The minimum direct gap of ScInN2 (P3m1) is to be brought to 1.348 eV, within 0.010 eV, by adjusting the biaxial strain in the (0001) plane. Each run is a PBE calculation in VASP. Only the settings 0, +1.2, +2.4 and +3.6 % may be used for the runs.

Starting at +3.6 %, one obtains 1.052 eV.

The search began at the end of the range. That first value was too low. So the remaining settings all lie on one side. Next comes +2.4 %, which gives 1.300 eV.

The change was in the right direction but too small, and +1.2 %, further along, is tried next, giving 1.342 eV.

That result lies within the tolerance, and the search is complete.